A target effective hole mass in crystals that contain scandium

So we have 13 crystals that contain scandium to pick from. Target effective hole mass: 1.06 mₑ, tolerance 0.05 mₑ. Calculations are PBEsol in VASP, one crystal at a time. Here is what earlier calculations give for the band gap of each candidate.

\begin{tabular}{lrr}
\hline
candidate & structure & band gap (eV) \\
\hline
LaYSc2O6 & P3m1 & 3.3 \\
Sc6GaInN8 & C2/m & 0.5 \\
Y2ScInN4 & P4mm & 0.3 \\
Sc2Zn2CdO6 & R3m & 1.4 \\
YSc4Al3N8 & Pm & 0.4 \\
YScAl2N4 & P4/mmm & 0.4 \\
YScAl4N6 & Cm & 2.5 \\
RbScTi2O6 & I-42m & 1.9 \\
ScAl2GaN4 & P2/m & 1.6 \\
YScAlN3 & Cm & 0.4 \\
ScInN2 & R3m & 1.3 \\
LaScO3 & R32 & 3.7 \\
ScTaO4 & I4\_1md & 3.2 \\
\hline
\end{tabular}

For crystals that contain scandium, a larger band gap mostly goes with a larger effective hole mass. That is what earlier results show. So it guides our choice.

1. We start with YScAlN3. Its effective hole mass comes out at 0.40 mₑ.
2. That's below the target. We go for a larger band gap: ScAl2GaN4, with 1.6 eV. Result: 0.51 mₑ.
3. Too low. So next we want a larger band gap. That's ScTaO4, at 3.2 eV. It gives 2.23 mₑ.
4. The straight line through the last two results hits the target near 2.1 eV in band gap. Of the crystals left, RbScTi2O6 is nearest, with 1.9 eV. It comes out at 1.07 mₑ.

Good. This is the crystal we wanted.